Calculations with Quantum ESPRESSO 7.5 at the PBE level are employed to determine the pressure at which the lattice parameter a of AgCl (rock salt) equals 5.463 Å within 0.010 Å. Because runs can be performed only at 0, 2, 4, 6 and 8 GPa, the discussion that follows is confined to these settings.

The opening run is made at 0 GPa and returns 5.611 Å. The result so far was too high, and since pressure usually shortens the lattice parameters, the next run used 2 GPa, which gave 5.532 Å. Linear estimation from the two most recent results places the target near 3.7 GPa. The closest setting on offer is 4 GPa, where the result is 5.468 Å. The result is therefore close enough to the target, and the search concluded after three runs.